## The maximum atomic spin moment across films that contain palladium and the search for a chosen value

The question addressed here is which of 11 films that contain palladium has a maximum atomic spin moment of 1.880 μB, within 0.100 μB. The maximum atomic spin moment is calculated with PBEsol in GPAW 26.7.0 for one candidate at a time.

The density of states near the Fermi level of each candidate, known from earlier calculations, is listed in the following table.

| candidate | crystal structure | film | DOS within 0.2 eV of the Fermi level (states/eV per atom) |
|---|---|---|---|
| Ni2CuPd(001) | – | 9 Å, Cu at the surface | 1.455 |
| NiPdPt3(100) | – | 8 Å, Ni at the surface | 1.753 |
| Co2Pd(110) | I4/mmm | 5.5 Å | 1.092 |
| CoNi2Pd(001) | – | 9 Å, Co at the surface | 1.511 |
| CrPdSb2(10-10) | P-3m1 | 3.5 Å | 0.675 |
| MnCoNiPd(110) | Pmm2 | 6.4 Å | 0.959 |
| Mn2PdPt(110) | Pmmm | 6.6 Å | 0.534 |
| Mn2AgPdAs2(001) | P-4m2 | 19.5 Å | 0.501 |
| FeCoPd(110) | I4mm | 3.9 Å | 1.161 |
| Fe2PdPt(100) | I4/mmm | 3.8 Å | 0.953 |
| Mn2Co4Pd3(001) | – | 12 Å, Mn at the surface | 0.901 |

The choice of candidates is guided by earlier results for films that contain palladium, in which the maximum atomic spin moment is mostly smaller where the density of states near the Fermi level is higher.

The first candidate is FeCoPd(110), and its maximum atomic spin moment is calculated to be 2.997 μB. The result lies above the target, so the next candidate should have a higher density of states near the Fermi level. This is CoNi2Pd(001), whose density of states near the Fermi level is 1.511 states/eV per atom, and it yields 1.936 μB. This crystal thus meets the target of 1.880 μB, which concludes the search.